# Locating a prescribed effective hole mass within crystals of space group R3

The aim is to find, among 8 crystals of space group R3, one with an effective hole mass of 2.1 mₑ, within 0.1 mₑ. Candidates are calculated one after the other with LDA in CP2K 2026.2. Structural relaxation was done in advance, with PBE.

Known values of the band gap, from previous calculations, for all candidates:

```
candidate,band gap (eV)
ScAlBi2O6,2.892
Sc2GaInO6,2.921
Mg5ZnSe6,1.914
ZrTiZn2O6,3.175
TiMn3O6,0.378
LaSc2AlO6,4.037
AlFe2BiO6,0.599
ScGa3O6,2.864
```

Earlier results for crystals of space group R3 show that those with a larger band gap mostly have a larger effective hole mass. This guides the choice of candidates. The calculation for Mg5ZnSe6 comes first and yields 0.4 mₑ. This is too low, so the next candidate has a larger band gap: LaSc2AlO6, with 4.037 eV. It gives 2.1 mₑ. This matches 2.1 mₑ within the tolerance. The search ends here.